Selection from crystals of space group Pm on the basis of minimum optical phonon frequency

Among 11 crystals of space group Pm, the one with a minimum optical phonon frequency of 112.01 cm⁻¹, within 4.00 cm⁻¹, was sought. The minimum optical phonon frequency was calculated for one candidate at a time at the SevenNet-0 level with SevenNet 0.13.0.

Below, the bulk modulus known from earlier calculations is tabulated for each of the candidates.

| candidate | bulk modulus (GPa) |
|---|---|
| ZrHfGe2O8 | 96.54 |
| Co3Ni3Pt2 | 261.96 |
| CoNi7Si4Ge4 | 152.23 |
| CoNi2IrSi4 | 174.83 |
| Hg4Se3S | 42.94 |
| AlGa3SbAs3 | 53.05 |
| GeSn5N8 | 100.48 |
| MnPb3Te2Se2 | 33.81 |
| Mg3Ni4Si3 | 106.61 |
| Si7SnC8 | 200.41 |
| Al4CoNiPt2 | 120.85 |

Among crystals of space group Pm, a higher bulk modulus has been found in earlier results to go mostly with a higher minimum optical phonon frequency, and the selection was guided accordingly.

The calculation for AlGa3SbAs3, chosen as the first candidate, yielded 57.82 cm⁻¹. As the value was too low, CoNi2IrSi4 was taken next because of its higher bulk modulus of 174.83 GPa. A value of 105.23 cm⁻¹ was obtained. According to a linear estimate, the target corresponded to a bulk modulus of about 192.25 GPa. The next candidate was Si7SnC8 (200.41 GPa), which gave 118.22 cm⁻¹. The search did not yield the wanted crystal. According to the rule followed and the results collected, its bulk modulus should lie between 174.83 GPa and 200.41 GPa. No candidate that remains untried has a bulk modulus in this interval. The closest result was obtained for Si7SnC8, for which 118.22 cm⁻¹ was computed.